I wanted to find, among 11 crystals that contain zinc, one with a band gap of 2.5 eV give or take 0.1 eV. Each candidate was calculated in turn with HSE06@PBE in GPAW. For the structures I used PBE relaxations done in advance, with a different method from the one used here. The mean atomic mass is already known for every candidate, as listed below.

```
candidate     structure  mean atomic mass (u)
Zn3HgSe4           P3m1                    89
ZnCdSn2O6            R3                    51
ZnPbSeS             R3m                    96
MgZnSi2O6        Pmc2_1                    24
Zn3Cd5SeS7         P3m1                    66
MgZnCd2O4          Amm2                    47
CdZnS2            I-42d                    60
Mg3ZnS4           Pm-3m                    33
Zn2CdHgSe4        P-42m                    95
ZnIn2S4          spinel                    60
ZnCdSn2PbSe5         Cm                   102
```

Among crystals that contain zinc, a higher mean atomic mass has mostly gone with a smaller band gap in earlier results. I relied on that when picking candidates.

The first run, on ZnCdSn2O6, gives 2.7 eV. This is too high, so a crystal with a higher mean atomic mass is next: CdZnS2, with 60 u. It gives 2.4 eV. So this is the crystal I was looking for.